The volume per atom of AlSb (zinc blende) as a function of pressure

We look for the pressure that brings the volume per atom of AlSb (zinc blende) to 30.4 Å³, to within 0.2 Å³, calculating with PBEsol in the unnamed code. Calculations were possible only at -2, -1, 0, 0.3, 0.7, 1.5, 5, 7.5 and 10 GPa.

We start at 0 GPa, which gives 29.2 Å³. The value so far is too low. Since pressure lowers the volume per atom, the next setting should lie on the side that corrects this, so we try −1 GPa, which gives 29.8 Å³. A straight line through the last two runs reaches the target at about −2.00 GPa. The nearest available setting is −2 GPa, which gives 30.4 Å³. Since the result now agrees with the target within the tolerance, no further runs are needed.